Which of 9 films that contain strontium has an ionisation energy of 5.9 eV, within 0.1 eV? The ionisation energy is calculated with PBE in VASP 6.6.1, one candidate at a time. Earlier calculations already give the mean nearest-neighbour distance of each candidate. The table below lists them.

| candidate | crystal structure | film | mean nearest-neighbour distance (Å) |
|---|---|---|---|
| Sr3Cd3Ge3Te8S4(100) | – | 13 Å, S at the surface | 2.65 |
| Sr2MgWO6(100) | I4/m | 8.4 Å | 2.00 |
| SrZn2Sb2(11-20) | P-3m1 | 9.1 Å | 2.81 |
| SrMg2Bi2(11-20) | P-3m1 | 9.7 Å | 3.01 |
| SrMgCdP2(0001) | – | 15 Å, Mg at the surface | 2.73 |
| SrHfO3(100) | I4/mcm | 8.7 Å | 2.12 |
| SrSnO3(001) | Pnma | 11.6 Å | 2.15 |
| SrTiO3(100) | I4/mcm | 11.1 Å | 2.00 |
| SrFe2As2(101) | I4/mmm | 3.8 Å | 2.53 |

For films that contain strontium, the mean nearest-neighbour distance and the ionisation energy tend to move in opposite directions. Earlier results show that a larger mean nearest-neighbour distance mostly means a lower ionisation energy. The search follows that hint. The search opens with SrTiO3(100). Its ionisation energy is 6.2 eV. The result is too high. The next pick is SrHfO3(100), with a larger mean nearest-neighbour distance of 2.12 Å. It returns 5.9 eV. It lies within the tolerance, so this is the crystal that was sought. The search took two runs.